This section records a search for the biaxial strain in the (0001) plane at which the density of SiSnC2 (P3m1) equals 5.543 g/cm³ to within 0.010 g/cm³. All runs used RPBE+D3 in GPAW 26.7.0. Calculations are possible at -2.25, -1.5, -0.75 and 0 % only, and at no other setting.

At 0 %, the first run gives 5.328 g/cm³. So far the value is too low. Since stretching a crystal usually lowers its density, I moved to −0.75 %, which gives 5.399 g/cm³.

A straight line through the last two runs reaches the target at about −2.27 %. The nearest setting available is −2.25 %, which gives 5.544 g/cm³. The run at −2.25 % gives 5.544 g/cm³ and meets the target of 5.543 g/cm³, after three runs.